## Search over pressure for a wanted change in volume per atom in Zn3HgS4 (Pm)

Which pressure brings the change in volume per atom of Zn3HgS4 (Pm) to -5.217 % within 0.200 %? PBEsol runs in GPAW 26.7.0 decide it. The settings are limited to 1.5, 3, 4.5 and 6 GPa.

First run at 1.5 GPa: -1.951 %. Since the first run already sat at an end of the range and came out too high, the search can only move the other way. 4.5 GPa gives -5.325 %. This is within tolerance, and the search ends after two runs. Interpolated between the runs, the setting for exactly -5.217 % is about 4.40 GPa.